Runs with PBE in VASP 6.6.1 are used to pin down the pressure at which the Debye temperature of Li2S (antifluorite) equals 646.32 K, to within 4.00 K. Only 0, 5, 10, 15 and 20 GPa are on offer as run settings.

At 0 GPa the calculation returns 589.45 K.

As the opening run used the end-most setting and the result was too low, the search can only go one way from here. 5 GPa gave 626.68 K.

The value moved towards the target without reaching it, so we go further, to 15 GPa, and get 660.26 K.

The last two runs, joined by a straight line, point to roughly 10.8 GPa. Running at 10 GPa, the nearest available, gives 647.63 K.

That is near enough to 646.32 K. Search finished after four runs.